Among 13 crystals that contain iron, the task is to find one with a net spin moment per atom of 0.65 μB, within 0.07 μB. The net spin moment per atom is calculated with PBE in VASP, one candidate at a time. The following table gives the volume per atom of the candidates, based on earlier calculations.

```
candidate	structure	volume per atom (Å³)
Cr9FeSi6	I4/m	12.1
La3Al7Fe4	Immm	18.6
Fe3RuSn4	R3	16.8
Fe13Pd7Rh6	R-3	13.7
Zn5FePt6B3	Cmcm	13.5
Nb3Al2FeC	Fd-3m	14.1
Zr2V3Fe9P7	P-6	12.3
Ti4In5Fe2	P2/m	18.3
FeCo2Ni	P4mm	11.1
Rb4FeSbCl12	P4/mmm	31.1
FeCoNi	Pmc2_1	11.1
FeNi3	Pmmm	11.1
Fe9Ir3B4	Pm	10.5
```

For crystals that contain iron, earlier results indicate that the net spin moment per atom is mostly smaller where the volume per atom is larger. The choice of candidates follows this trend.

The search begins with Rb4FeSbCl12. Its net spin moment per atom is 0.28 μB. This is too low, so the next candidate has a smaller volume per atom: La3Al7Fe4, whose volume per atom is 18.6 Å³. It gives 0.00 μB. With La3Al7Fe4, the value moved away from the target despite the rule of thumb, so the volume per atom is not the whole story. The search carries on from here. Since the value is too low, the next choice is Zn5FePt6B3, with a smaller volume per atom of 13.5 Å³. The result is 0.20 μB. That is too low. A candidate with a smaller volume per atom is needed, so Fe9Ir3B4 (10.5 Å³) comes next and gives 1.27 μB. A linear estimate from the last two results places the target near a volume per atom of 12.2 Å³. The closest remaining candidate is Cr9FeSi6 (12.1 Å³), which gives 0.65 μB. The result lies within the tolerance, which makes this the crystal the search set out to find.